We look for the biaxial strain in the (0001) plane that brings the mean nearest-neighbour distance of GeSn2C (P6_3mc) to 2.3118 Å within 0.0010 Å, using PBEsol in the unnamed code. Runs are possible at -1, 0, +1 and +2 %, and at no other setting.

The search begins at 0 %, which gives 2.3154 Å.

The current result is too high. We use the fact that stretching a crystal usually moves its atoms apart and choose −1 % as the next setting. This run gives 2.3091 Å. We find no setting that satisfies the tolerance. The target 2.3118 Å falls between the results of the adjacent settings −1 % and 0 %. The nearer one is −1 %, at 2.3091 Å, and a straight line through both results crosses the target at about −0.6 %.